At which biaxial strain in the (001) plane does the density of WMoO6 (P2_1/m) reach 6.06 g/cm³, within 0.01 g/cm³? This is determined by calculations with rVV10 in the unnamed code. No settings other than -2, -1, 0, +1 and +2 % were considered in the calculations.

First, a run at −2 % is performed, giving 6.10 g/cm³. The next run used −1 %, which gave 6.08 g/cm³. This setting was chosen on the side indicated by physics, since stretching a crystal usually lowers its density and the preceding value was too high. The target is estimated at about 0.0 % by a straight line through the two latest runs. The nearest setting that can be used is 0 %, and it gives 6.06 g/cm³. The target 6.06 g/cm³ is thereby reached within the tolerance, and no further runs were made.